# Screening crystals that contain zinc for a target Debye temperature

Aim: among 10 crystals that contain zinc, find one with a Debye temperature of 639.74 K, within 10.00 K. Candidates are calculated one by one with SevenNet-0 in SevenNet.

Mean nearest-neighbour distance of each candidate, from earlier calculations:

```json
[
  {"candidate": "MgZn4O5", "structure": "Cm", "mean nearest-neighbour distance (Å)": 1.9978},
  {"candidate": "ZnBe2Cd2Te5", "structure": "R3m", "mean nearest-neighbour distance (Å)": 2.5757},
  {"candidate": "ZnO", "structure": "zinc blende", "mean nearest-neighbour distance (Å)": 2.0053},
  {"candidate": "ZnAg2GeS4", "structure": "I-42m", "mean nearest-neighbour distance (Å)": 2.3569},
  {"candidate": "SrZnSi2O6", "structure": "C2/c", "mean nearest-neighbour distance (Å)": 1.7631},
  {"candidate": "Zn2Al3GaO8", "structure": "R-3m", "mean nearest-neighbour distance (Å)": 1.9471},
  {"candidate": "ZnSn3Te4", "structure": "Pm-3m", "mean nearest-neighbour distance (Å)": 3.1236},
  {"candidate": "Ba2ZnS3", "structure": "P-6", "mean nearest-neighbour distance (Å)": 2.5520},
  {"candidate": "Mg2ZnCd3Se6", "structure": "P2/m", "mean nearest-neighbour distance (Å)": 2.6432},
  {"candidate": "Sc2ZnN2F2", "structure": "F-43m", "mean nearest-neighbour distance (Å)": 2.1600}
]
```

For crystals that contain zinc, mean nearest-neighbour distance and Debye temperature have mostly moved in opposite directions in earlier results: a larger mean nearest-neighbour distance, a lower Debye temperature. Candidates are picked accordingly.

Run 1: Sc2ZnN2F2. Result 367.72 K. A smaller mean nearest-neighbour distance should raise the result. Candidate Zn2Al3GaO8 (1.9471 Å) gives 637.61 K. That matches the target within tolerance. The search ends with this crystal.